This search covers 11 crystals that contain tantalum. The goal is a volume per atom of 10.97 Å³ within 0.20 Å³, and candidates are calculated one after another using r2SCAN in the unnamed code.

The table below gives the known mean atomic mass of each candidate.

\begin{tabular}{lrr}
\hline
candidate & structure & mean atomic mass (u) \\
\hline
TaAu & P4/mmm & 189 \\
TaNi2Si2 & I4/mmm & 71 \\
Ta6Nb & C2/m & 168 \\
TaP & rock salt & 106 \\
TaPd2 & Immm & 131 \\
Ta3Mo & Fm-3m & 160 \\
TaAgO3 & cubic perovskite & 67 \\
TaGe2 & P6\_222 & 109 \\
Ta3Ru & Fm-3m & 161 \\
TaNb5N6 & P-62m & 61 \\
BaTaO3 & cubic perovskite & 73 \\
\hline
\end{tabular}

In earlier results for crystals that contain tantalum, candidates with a higher mean atomic mass mostly showed a larger volume per atom. That trend guides the selection here.

The calculation for TaPd2, our first candidate, returns 15.55 Å³.

To bring the value down toward the target, we try a lower mean atomic mass. TaNb5N6, at 61 u, gives 10.65 Å³.

The last two results, joined by a straight line, indicate a mean atomic mass of about 66 u. The next candidate is therefore TaAgO3, whose mean atomic mass of 67 u is closest, and the calculation gives 12.40 Å³.

Based on the results so far and the rule used to guide the search, the crystal we want should have a mean atomic mass between 61 u and 67 u. None of the remaining untried candidates falls in that range. The closest result was that of TaNb5N6, at 10.65 Å³.